# Target surface energy in films with (110) faces that contain antimony

Target: a surface energy of 1.85 J/m², within 0.05 J/m². Candidates: 10 films with (110) faces that contain antimony. Method: r2SCAN in the unnamed plane-wave code, one candidate at a time. The table lists the mean nearest-neighbour distance of each candidate from earlier calculations.

| candidate | crystal structure | film | mean nearest-neighbour distance (Å) |
|---|---|---|---|
| ScPdSb(110) | half-Heusler | 11.1 Å | 2.675 |
| MnRhSb(110) | half-Heusler | 10.6 Å | 2.585 |
| Sr2MgSb2(110) | Cmc2_1 | 9.2 Å | 2.962 |
| In2SbAs(110) | I-42d | 11.2 Å | 2.684 |
| Hf2AlPt2Sb(110) | I-42d | 4.4 Å | 2.579 |
| InAu3Sb2(110) | I4/mmm | 5.6 Å | 2.739 |
| Ti2GaPt2Sb(110) | I-42d | 10.7 Å | 2.547 |
| Mg2SbN3(110) | Cmc2_1 | 15.4 Å | 1.990 |
| YPtSb(110) | half-Heusler | 11.5 Å | 2.771 |
| GaSb(110) | zinc blende | 17.1 Å | 2.645 |

Among films with (110) faces that contain antimony, a larger mean nearest-neighbour distance mostly goes with a lower surface energy. Earlier results show this, and the search uses it.

We start with InAu3Sb2(110). It gives 0.50 J/m². Below the target, so we move to a smaller mean nearest-neighbour distance. Ti2GaPt2Sb(110) has 2.547 Å and gives 1.81 J/m². The search is complete. This is the crystal it was looking for.